## Finding the biaxial strain in the (10-10) plane that gives SiGe13 (R3m) the in-plane stress I want

Which biaxial strain in the (10-10) plane brings the in-plane stress of SiGe13 (R3m) to -2.63 GPa, within 0.50 GPa, can be answered with Tersoff calculations in LAMMPS 22 Jul 2025, and that is what was done here. Runs are only possible at -3, -1.5, +1.5 and +3 %, so the answer has to come from one of those settings.

The search begins at -3 %, which gives -5.90 GPa.

At this point the result is too low. We know that more stretching needs more tensile stress, so the search moves to +1.5 %, and that run gives 2.51 GPa.

Drawing a straight line through the two most recent points puts the target near -1.3 %, so the next run is at -1.5 %, the closest setting available, and it yields -2.81 GPa.

The result is within the tolerance, which ends the search after three runs.